For LaCuO2 (R-3m), I searched for the biaxial strain in the (0001) plane that brings the minimum direct gap to 2.535 eV ± 0.010 eV. All runs used PBEsol in the unnamed code. Only the settings -2.4, -1.2, 0, +1.2 and +2.4 % are open to me for calculations.

The first run, at +2.4 %, gave 2.230 eV. I started at the end of the available range and got a value that was too low. That leaves only the settings on one side, and I continued with +1.2 %, which gave 2.309 eV.

The linear estimate from the two latest runs is −2.2 %. Taking the nearest setting, −2.4 %, I obtained 2.530 eV. The result lies within the tolerance of the target, so no further runs are needed.